The question is this. At which strain along [11-20] under uniaxial stress does the volume per atom of Ti (P6/mmm) reach 17.308 Å³, within 0.005 Å³? Calculations with spline MEAM in LAMMPS 22 Jul 2025 will answer it. The choice of setting is limited. A run can be made at -0.5, 0, +0.5 and +1 % only.

A first calculation at 0 % yields 17.241 Å³.
So far the result is too low. It is known that stretching a crystal usually gives it more volume. The search therefore moves to +0.5 %. The value there is 17.274 Å³.
Drawing a straight line through the last two points, we expect the target near +1.02 %. The run at +1 %, the nearest setting, gives 17.307 Å³.
The result is close enough to 17.308 Å³. The search is complete after three runs.

The table gives every run from the steps above. Rows follow the order of calculation.

```
strain (%)  volume per atom (Å³)
0                         17.241
0.5                       17.274
1                         17.307
```